## Screening crystals that contain aluminium for a target formation energy

The task is to find, among 12 crystals that contain aluminium, a crystal whose formation energy is −2.6744 eV/atom within 0.1000 eV/atom. Each candidate is computed in turn with PBEsol in VASP 6.6.1.

For each candidate, the mean nearest-neighbour distance from earlier calculations is listed here.

```
candidate	structure	mean nearest-neighbour distance (Å)
TaAlCu	Imma	2.591
Al3In	Cmmm	2.972
Er3AlN	Pm-3m	2.555
AlIn3P4	Pmmm	2.681
AlGaIn3N5	R3m	2.007
ScAlO3	Imma	1.915
TaVAl2O8	I-4	1.798
AlGaCu	Fmmm	2.526
SrAl2In2	Imm2	2.859
Y2Sc3AlN6	Cm	2.177
Al2PN	P-4m2	2.058
YAl3In2N6	P3m1	2.169
```

For crystals that contain aluminium, a larger mean nearest-neighbour distance mostly goes with a higher formation energy, as earlier results show. We use this to choose. To start, we take AlGaCu, which gives −0.1244 eV/atom. To bring the value down, TaVAl2O8 is calculated (mean nearest-neighbour distance 1.798 Å, smaller): −2.7118 eV/atom. This is the crystal we were looking for, so the search ends.